Selecting a crystal with a set shear modulus from crystals of space group Imm2 that contain phosphorus

Which of 9 crystals of space group Imm2 that contain phosphorus has a shear modulus of 111 GPa, within 3 GPa? Candidates are calculated one at a time with PBE in VASP 6.6.1.

From earlier calculations, the candidates have the following values of formation energy:

| candidate | formation energy (eV/atom) |
|---|---|
| Al2GaAsP2 | −0.517 |
| Al2BAs2P | −0.234 |
| Al3PN2 | −0.952 |
| Ga3AsP2 | −0.392 |
| In3AsP2 | −0.232 |
| Ga2InAs2P | −0.316 |
| Al3AsP2 | −0.579 |
| TaVP2 | −0.870 |
| TaNbP2 | −0.985 |

Among crystals of space group Imm2 that contain phosphorus, earlier results show that a higher formation energy mostly goes with a lower shear modulus. This guides the choice of candidates. Starting with Al3PN2, the result is 82 GPa. Next, with a lower formation energy: TaNbP2 (−0.985 eV/atom), giving 113 GPa. The crystal therefore meets the target 111 GPa, which completes the search.